Searching crystals that contain tellurium for a wanted bulk modulus

Goal: a bulk modulus of 44.7 GPa, within 1.0 GPa, among 15 crystals that contain tellurium. The bulk modulus comes from Stillinger-Weber calculations in LAMMPS, one candidate at a time.

The volume per atom of each candidate is known from earlier calculations and is listed below.

| candidate | structure | volume per atom (Å³) |
|---|---|---|
| CdHg3Te2Se2 | Pm | 30.755 |
| Zn3Hg3TeSe3S2 | P31m | 25.233 |
| Zn4TeSe2S | Cm | 23.584 |
| Zn4Te3S | Cc | 26.111 |
| Hg4Te3Se | Pmm2 | 32.231 |
| Hg2TeSe | P-4m2 | 30.841 |
| Cd4Te2SeS | Pmm2 | 29.920 |
| Zn5TeSe3S | Imm2 | 23.448 |
| Zn2Cd4TeS5 | C2 | 24.513 |
| Hg3TeSe2 | P3m1 | 29.916 |
| Zn4Cd4Te7S | Cm | 29.765 |
| CdTe | P3_121 | 32.060 |
| Cd3HgTe3S | P3m1 | 31.440 |
| Cd2HgTe3 | P3m1 | 33.887 |
| Zn3TeSe2 | Imm2 | 24.741 |

The choice is guided by earlier results for crystals that contain tellurium. In these, crystals with a larger volume per atom mostly have a lower bulk modulus.

The first candidate is Hg3TeSe2, and its bulk modulus comes out as 47.5 GPa.

That is too high, so the next candidate should have a larger volume per atom: Hg2TeSe, with 30.841 Å³. It gives 46.4 GPa.

A linear estimate from the last two results gives a volume per atom of about 32.271 Å³. The closest remaining candidate is Hg4Te3Se (32.231 Å³). Its result is 44.2 GPa.

So this is the crystal that fits the target of 44.7 GPa. The search ends after three runs.